Among 14 crystals that contain magnesium, one with a maximum zone-centre phonon frequency without LO shift of 647.0 cm⁻¹ to within 20.0 cm⁻¹ is sought. Each candidate in turn is calculated with SevenNet-0 in SevenNet.

The table below lists the volume per atom of each candidate, taken from calculations made earlier.

```
candidate   structure  volume per atom (Å³)
MgZn3Se4          R3m                 24.45
MgAg2SiS4         I-4                 22.27
Mg3ZrHf2O9     P4/mmm                 13.70
MgGeN2           R-3m                  9.87
Mg3SnO4         Pm-3m                 12.03
Mg2HfSnO6      P4/mmm                 13.23
MgZnTe2         P-4m2                 31.91
YMgAuPb         F-43m                 23.68
MgCuO2             Pm                 12.58
MgZnF4           Cmmm                 11.78
MgTiO3           C2/c                 11.90
Mg2Ni2Sn       P4/mbm                 16.57
MgNb2O6          Cmmm                 11.95
Mg6ZnS7          R-3m                 17.65
```

Since earlier results for crystals that contain magnesium mostly pair a larger volume per atom with a lower maximum zone-centre phonon frequency without LO shift, the candidates are chosen accordingly.

1. The search starts with MgAg2SiS4, which gives 437.2 cm⁻¹.
2. Too low a result calls for a smaller volume per atom. The choice falls on Mg6ZnS7, whose volume per atom is 17.65 Å³, and it gives 318.0 cm⁻¹.
3. Against the rule of thumb, Mg6ZnS7 moved the value away from the target. The volume per atom alone does not decide the result, and the search continues. Since the value is too low, MgGeN2 is chosen next for its smaller volume per atom of 9.87 Å³. It yields 656.6 cm⁻¹.

This crystal meets the target, and the search ends after three runs.